The candidates are 11 crystals that contain sulfur, and the target is an effective electron mass of 0.15 mₑ, within 0.01 mₑ. Calculations with PBEsol in the unnamed code treat them one at a time.

The following table collects the minimum direct gap of each candidate from earlier calculations.

| candidate | structure | minimum direct gap (eV) |
|---|---|---|
| Zn2Cd3Se2S3 | R3m | 0.671 |
| InAg2BS4 | I-4 | 1.251 |
| Ge3TeSeS | Cm | 0.332 |
| Zn3Hg2S5 | R3m | 0.304 |
| In4SeS3 | Pm | 1.344 |
| Mg4CdS5 | R3m | 2.223 |
| Hf2SN2 | P6_3/mmc | 1.901 |
| Na2AlGaS4 | I-4 | 3.048 |
| Ca3Zn2CdSe3S3 | P31m | 1.531 |
| ZnCd3HgS5 | Cm | 0.715 |
| TiZnCuAgS4 | I-4 | 0.944 |

Earlier results show a trend among crystals that contain sulfur: the minimum direct gap and the effective electron mass mostly rise together, so a larger minimum direct gap points to a larger effective electron mass. The candidates are chosen accordingly. The first candidate is Mg4CdS5, with an effective electron mass of 0.24 mₑ. The value is too high, which points to a smaller minimum direct gap. The next candidate, Ca3Zn2CdSe3S3 at 1.531 eV, gives 0.15 mₑ. This is the crystal that matches 0.15 mₑ, found after two runs.